At which strain along [0001] under uniaxial stress does the minimum direct gap of B2PN (R3m) reach 1.416 eV, within 0.010 eV? To answer this, calculations with rev-vdW-DF2 in CP2K 2026.2 are run at several settings. A run is possible at each of 0, +0.8, +1.6 and +2.4 %, and these are the only settings we can use.

Starting at +2.4 %, we obtain 1.347 eV. With the first setting at the end of the range giving a value that is too low, there is only one direction left in which to look. The search therefore continues with +1.6 %, which yields 1.422 eV.

The run at +1.6 % gives 1.422 eV, which meets the target of 1.416 eV. In total, two runs were needed. The runs, interpolated, put the setting for exactly 1.416 eV at approximately +1.664 %.